The biaxial strain in the (001) plane at which MgGeO3 (C2/m) reaches a given band gap

Question: at which biaxial strain in the (001) plane does the band gap of MgGeO3 (C2/m) reach 2.86 eV, within 0.02 eV? Calculations with revPBE+D3(BJ) in SIESTA answer it. The atomic positions and cells were relaxed with PBEsol before this step. Only the following settings are available: -2, -1, 0, +1 and +2 %.

The search begins at 0 %, with a result of 2.94 eV. This is too high. One run does not show the direction. A second run at −2 % gives 3.13 eV. Draw a straight line through the last two results. It meets the target at roughly +0.8 %. Next run: +1 %, giving 2.85 eV. This lies within the tolerance. The search ends.